Minimum optical phonon frequency across crystals with the antifluorite structure: finding a crystal with a set value

Among 12 crystals with the antifluorite structure, we search for one with a minimum optical phonon frequency of 142 cm⁻¹ within 5 cm⁻¹, calculating each candidate separately with PET-OMat-S in UPET. Here are the candidates together with their volume per atom, taken from earlier calculations.

```
candidate	volume per atom (Å³)
Cu2Te	19.4
Pd2Si	15.6
Al2Pt	17.6
Hf2Ni	19.8
Mg2Pb	27.5
V2Ni	14.5
In2Ag	25.3
Al2Ni	15.2
Ti2Ni	16.6
Ga2Pt	18.2
Pt2Si	15.7
Cu2Ru	15.6
```

To guide the choice, we use a trend from earlier results for crystals with the antifluorite structure: those with a larger volume per atom mostly have a lower minimum optical phonon frequency.

For V2Ni, the first candidate, the result is 217 cm⁻¹. To bring the value down, Hf2Ni is calculated (volume per atom 19.8 Å³, larger): 139 cm⁻¹. With this crystal the search ends after two runs.